Among 12 crystals that contain lead, we search for one whose transverse speed of sound is 1.770 km/s within 0.060 km/s. The candidates are calculated one by one with PET-OMAD-S, using UPET 0.3.1.

The table below gives the mean nearest-neighbour distance for each candidate, taken from earlier calculations.

| candidate | structure | mean nearest-neighbour distance (Å) |
|---|---|---|
| Si7PbC8 | F-43m | 1.91 |
| PbClF | P4/nmm | 2.70 |
| CdPbS2 | R-3m | 2.78 |
| Pb6Te5Se | C2/m | 3.16 |
| Pb5Se3S2 | C2/m | 2.99 |
| Ge7Pb3C2 | Cm | 2.30 |
| PbZrO3 | cubic perovskite | 2.24 |
| Pb3Te2S | P-3m1 | 3.10 |
| Pb3SeS2 | Cmcm | 2.94 |
| Sn5Pb5Te4S6 | Cm | 2.88 |
| SnPb3Te3Se | P4/mmm | 3.10 |
| PbSe | rock salt | 3.05 |

In crystals that contain lead, as earlier results show, the transverse speed of sound mostly decreases as the mean nearest-neighbour distance becomes larger. This served as our guide in the search.

Our first candidate, SnPb3Te3Se, gives a transverse speed of sound of 1.595 km/s. Too low, so we move to a smaller mean nearest-neighbour distance. The candidate Pb5Se3S2 has 2.99 Å and gives 1.701 km/s. The next candidate is chosen with a straight line through the last two results, which meets the target at a mean nearest-neighbour distance of about 2.92 Å. This is closest to Pb3SeS2 (2.94 Å), which gives 1.738 km/s. This is within the tolerance of the target value, so this crystal is the one we wanted and no further candidates need to be checked.